The pressure at which SrTi2SnO6 (P4/mmm) reaches the wanted lattice parameter c

Our aim was to tune the pressure until the lattice parameter c of SrTi2SnO6 (P4/mmm) came within 0.0030 Å of 7.7994 Å. All runs were done in VASP 6.6.1 with r2SCAN. Our choice was restricted to the settings we could actually run, which were 0, 1.5, 3 and 4.5 GPa.

The run at 0 GPa comes out at 7.8389 Å. So far the value is too high. We know that pressure usually shortens the lattice parameters, so the next step was 3 GPa, which gave 7.7993 Å. We stopped here, since this result is within the tolerance. In total the search took two runs. Interpolated from our runs, the setting for exactly 7.7994 Å is about 2.99 GPa.